Target: maximum zone-centre phonon frequency without LO shift of 264.74 cm⁻¹, tolerance 10.00 cm⁻¹, among 12 crystals of two elements. Maximum zone-centre phonon frequency without LO shift is computed per candidate, using PET-MAD-S 1.6 in UPET.

Mean nearest-neighbour distance of the candidates, from earlier calculations:

```
candidate,mean nearest-neighbour distance (Å)
Ru2Pb3 (P-4c2),2.687
SrSi2 (Pnma),2.682
Si7Ge (Pm),2.360
TiMo (Cmmm),2.676
MoSi2 (P6_222),2.553
InP (zinc blende),2.556
TiGa (P4/mmm),2.797
VAl5 (R-3c),2.696
PtP2 (Pa-3),2.255
TiCu (WC type),2.698
Al3Rh (Cu3Au type),2.706
AuSn (NiAs type),2.838
```

Earlier results for crystals of two elements show that a larger mean nearest-neighbour distance mostly comes with a lower maximum zone-centre phonon frequency without LO shift. This guides the choice of candidate.

Starting with Al3Rh, the maximum zone-centre phonon frequency without LO shift comes out as 392.11 cm⁻¹. The result is above target, so AuSn, with a larger mean nearest-neighbour distance of 2.838 Å, is next. It gives 160.17 cm⁻¹. Linear estimate: mean nearest-neighbour distance near 2.778 Å. TiGa, at 2.797 Å, is nearest among those left and gives 269.01 cm⁻¹. This crystal is the one the search was looking for.